# Share of Hg replaced by Cd required for a target lattice parameter b in ZnHgS2 (Cm)

The share of Hg replaced by Cd that brings the lattice parameter b of ZnHgS2 (Cm) to 12.111 Å ± 0.004 Å is sought, using PBE in SIESTA. The answer must come from runs at 0, 33.3, 66.7 and 100 %, since these are the only settings that can be computed.

At 66.7 %, the result is 12.136 Å. The value is above target. To find the direction, the next run is at 100 %: 12.113 Å. The result lies within the tolerance, and no further runs are needed.